Using LDA in ABINIT 10.8.3, the minimum direct gap is calculated for one candidate after another, in order to find which of 13 crystals of space group Fm-3m reaches 6.408 eV within 0.200 eV. The structures entering these calculations were taken from an earlier relaxation with r2SCAN. The following table gives the mean atomic mass of all candidates, as known beforehand.

```
candidate,mean atomic mass (u)
Rb2KScF6,37
Sr2ZrHfO6,54
InF3,43
K3Sb,60
BiF3,66
Sr2ZrSnO6,48
NaPF6,21
Tl3SbBr6,121
Rb2SnCl6,56
Rb2KAlF6,35
K2TaNbO6,45
Rb2NbSbO6,48
SbF3,45
```

The choice is guided by earlier results for crystals of space group Fm-3m: where the mean atomic mass is higher, the minimum direct gap mostly takes a smaller value.

For Rb2NbSbO6, the first candidate, the calculation gives 1.990 eV. Since the value is too low, a candidate with a lower mean atomic mass is chosen, namely NaPF6 (21 u). The calculation gives 7.233 eV. A straight line through the last two results puts the target at a mean atomic mass of about 25 u. Of the crystals left, Rb2KAlF6 comes nearest, with 35 u. It gives 6.423 eV. The search is thus complete: this crystal meets the requirement within the tolerance.